Matching a target substitution energy among silver-doped crystals

Among 13 silver-doped crystals, one with a substitution energy of 7.92 eV, within 0.30 eV, was sought. Candidates were calculated one after another with PBE, using VASP.

The distance to the site's neighbours of each candidate, known from earlier calculations, was as follows.

\begin{tabular}{lrrr}
\hline
candidate & crystal structure & defect & mean distance to neighbours (Å) \\
\hline
MgF2 & rutile & Ag-doped, +1.5\% biaxial strain in the (001) plane, cell of 24 atoms & 2.22 \\
SnSe & rock salt & Ag-doped, cell of 32 atoms & 2.96 \\
MgZnO2 & P3m1 & Ag-doped, cell of 36 atoms & 2.24 \\
SrLi4S2Br2 & P4/mmm & Ag-doped, cell of 36 atoms & 2.37 \\
InPt5P & P4/mmm & Ag-doped, cell of 28 atoms & 2.88 \\
LiBC & P6\_3/mmc & Ag-doped, cell of 54 atoms & 2.48 \\
NiRuSi4 & P4/mmm & Ag-doped, cell of 24 atoms & 2.59 \\
AlRu & CsCl type & Ag-doped, cell of 32 atoms & 2.70 \\
LiPt7 & Fm-3m & Ag-doped, cell of 32 atoms & 2.80 \\
Si3GeO8 & C2 & Ag-doped, cell of 24 atoms & 1.98 \\
Pb5Te4Se & Fmmm & Ag-doped, cell of 30 atoms & 3.15 \\
Mg4ZnO5 & R-3m & Ag-doped, cell of 40 atoms & 2.27 \\
NaLi7O4 & P-43m & Ag-doped, cell of 48 atoms & 2.36 \\
\hline
\end{tabular}

The search was guided by a trend seen earlier for silver-doped crystals: where the distance to the site's neighbours was larger, the substitution energy was mostly lower.

The search began with Ag-doped AlRu, which gave 0.55 eV. To raise the value, Ag-doped Si3GeO8 was calculated next, its distance to the site's neighbours being 1.98 Å and thus smaller. The result was 11.10 eV. Taking a linear estimate through the two latest results, the target corresponded to a distance to the site's neighbours of about 2.20 Å. Ag-doped MgF2 came nearest with 2.22 Å and gave 7.80 eV. The search ended here, since this was the crystal that had been sought.